The task: find among 13 crystals that contain aluminium one whose maximum zone-centre phonon frequency without LO shift is 269 cm⁻¹, within 40 cm⁻¹. I worked through the candidates one at a time with rVV10 in the unnamed plane-wave code. Here is the volume per atom of each candidate, as found in earlier calculations.

```
candidate          volume per atom (Å³)
TiAlI6 (R3)                       35.78
Al2Se5 (C2/m)                     25.70
AlB2PN2 (Cm)                      13.74
AlS (P6_3/mmc)                    22.23
AlBCS (P3m1)                      12.26
RbKAl2F8 (Cmmm)                   13.58
AlB2SbN2 (Cm)                     16.23
AlSnTe3 (P-31m)                   33.29
RbKAl2Cl8 (Cmmm)                  26.33
RbKAl2H8 (Cmmm)                   12.13
MgAl2Se4 (R-3m)                   24.79
Al2Cd2Se5 (P-3m1)                 25.45
AlGaSbAs (P3m1)                   27.35
```

Earlier results for crystals that contain aluminium show that those with a larger volume per atom mostly have a lower maximum zone-centre phonon frequency without LO shift, and I used this to guide my choice.

I began with AlBCS and got 855 cm⁻¹.

That is too high, so next comes a crystal with a larger volume per atom: MgAl2Se4, with 24.79 Å³. It gives 450 cm⁻¹.

The value is too high, so the next candidate has a larger volume per atom: RbKAl2Cl8, at 26.33 Å³, giving 381 cm⁻¹.

Fitting a straight line to the last two results suggests a volume per atom of about 28.83 Å³. The nearest remaining candidate, AlGaSbAs with 27.35 Å³, gives 336 cm⁻¹.

The result is above the target, so I picked AlSnTe3, whose volume per atom is larger at 33.29 Å³. It gives 249 cm⁻¹.

This crystal fits the target of 269 cm⁻¹, and I stopped there after five runs.